The following runs, performed with PBEsol in VASP, seek the pressure that brings the mean nearest-neighbour distance of ZnHgSeS (R3m) to 2.4420 Å, with a tolerance of 0.0030 Å. Calculations are available only at the following settings: 0, 1, 2 and 4 GPa.

The first run, at 1 GPa, gives 2.4274 Å.

So far the result is too low. It is known that pressure usually brings the atoms closer together. The search therefore moves to 0 GPa, which yields 2.4419 Å.

This lies within the tolerance around the target of 2.4420 Å, and the search ends after two runs.